### Finding the biaxial strain in the (001) plane at which MnB (Pnma) reaches a target volume per atom

Which biaxial strain in the (001) plane gives MnB (Pnma) a volume per atom of 8.73 Å³, to within 0.02 Å³? This is determined by calculations with SevenNet-0 in SevenNet. No settings other than 0, +1.5, +3 and +4.5 % can be run.

The search begins at 0 %, which gives 8.34 Å³. The current value is too low. Since stretching a crystal usually gives it more volume, the next run uses +3 %, which gives 8.60 Å³. The last two results, joined by a straight line, reach the target at about +4.5 %. At +4.5 %, the nearest available setting, the result is 8.72 Å³. This is within the tolerance, and the search ends after three runs.